The search ran over 11 crystals that contain niobium, looking for a bulk modulus of 301.98 GPa within 6.00 GPa. Candidates were calculated one after another with SevenNet-0 in SevenNet 0.13.0.

The table below gave the volume per atom for every candidate, taken from earlier calculations.

```
candidate   structure  volume per atom (Å³)
Ta2NbC3         P-3m1                11.325
TaNbRuO6         C2/m                11.777
Sr3Hf2NbO9     P4/mmm                14.067
BaCaNb2O6      P4/mmm                13.802
NbBiO4           Cmmm                14.703
NbCo4W          F-43m                12.468
Nb2PbS           Imm2                19.365
NbMoN2           Pmm2                10.706
Ta2NbVO8         Cmm2                12.069
Zr2NbCN2        P-3m1                12.159
Ta3NbN4            C2                11.003
```

Earlier work on crystals that contain niobium had shown that a larger volume per atom mostly meant a lower bulk modulus, so we chose accordingly.

Our first calculation was for Zr2NbCN2 and gave a bulk modulus of 278.28 GPa. It was too low, so we went for a crystal with a smaller volume per atom. That was Ta3NbN4, at 11.003 Å³, and it came out at 330.66 GPa. The linear estimate from the last two results gave a volume per atom of about 11.636 Å³ for the target. Nearest among the rest was TaNbRuO6, at 11.777 Å³, with a result of 220.40 GPa. Joining the last two results with a straight line, we put the target at a volume per atom of roughly 11.204 Å³. We took Ta2NbC3, the closest one left at 11.325 Å³, and got 305.05 GPa. So this crystal was the one, and the search ended.